It was to be found at which biaxial strain in the (100) plane the maximum zone-centre phonon frequency without LO shift of RuSn2 (I4/mcm) comes to 249 cm⁻¹, within 1 cm⁻¹. For this, calculations were run with HSE06 in the unnamed plane-wave code. Calculations are restricted to the settings -1.6, -0.8, 0, +0.8 and +1.6 %, and no others can be run.

At -0.8 %, the first run gave 246 cm⁻¹. Too low a value was obtained, and one run does not show which way to go. A second run at +0.8 % gave 232 cm⁻¹. The direction was wrong, so the search turned to the other side, to -1.6 %, which gave 253 cm⁻¹. No setting was found that meets the tolerance. The target of 249 cm⁻¹ lies between the results for the neighbouring settings -1.6 % and -0.8 %, but neither is close enough. The closest is -0.8 %, with 246 cm⁻¹. A straight line between the two results reaches the target at about -1.14 %.

The table below gives every run mentioned above, in the sequence in which it was carried out.

| strain (%) | max. phonon at Γ, no LO shift (cm⁻¹) |
|---|---|
| -0.8 | 246 |
| 0.8 | 232 |
| -1.6 | 253 |